# Control of minimum direct gap in MgCd2Se3 (I-4m2) by thickness of a film with (100) faces

The aim is to find the thickness of a film with (100) faces that brings the minimum direct gap of MgCd2Se3 (I-4m2) to 2.149 eV with a tolerance of 0.030 eV. Calculations are carried out at the PBEsol level in GPAW. Runs are available exclusively at 4.3, 6.4, 8.6 and 10.7 Å, and no intermediate settings were examined.

The search begins at 6.4 Å, where the value is 1.748 eV. This falls short of the target, and a single run does not indicate the direction of change, so a second run is performed at 10.7 Å, giving 1.591 eV.

As the last step went the wrong way, a run on the other side, at 4.3 Å, is made. This yields 2.140 eV. As this matches 2.149 eV within the tolerance, the procedure is complete after three runs.